### Search for the strain along [001] under uniaxial stress that gives W5Si3 (I4/mcm) a target mean nearest-neighbour distance

Sought: the strain along [001] under uniaxial stress at which the mean nearest-neighbour distance of W5Si3 (I4/mcm) reaches 2.500 Å, within 0.001 Å. This is answered by calculations with LDA in SIESTA. No settings other than -1, 0, +1 and +2 % are available for runs.

At 0 %, the first result is 2.496 Å.

So far the result is too low. It is known that stretching a crystal usually moves its atoms apart. The next setting was therefore +1 %, which gave 2.500 Å.

This is close enough to the target. The search was completed in two runs.